At which pressure does Ni3PdSi2 (P-3m1) have a lattice parameter a of 3.9301 Å? We accept a deviation of 0.0010 Å. The calculations use PBE in GPAW. Only the settings 0, 1.5, 3, 4.5 and 6 GPa can be used for the runs.

First we calculate at 0 GPa. This gives 3.9507 Å. The current value is too high. Because pressure usually shortens the lattice parameters, the next setting is 1.5 GPa. This run gives 3.9438 Å. A straight line through the last two points crosses the target near 4.5 GPa. The closest setting we can run is 4.5 GPa. It gives 3.9301 Å. We are close enough to 3.9301 Å now, so we stop. In total we made three runs.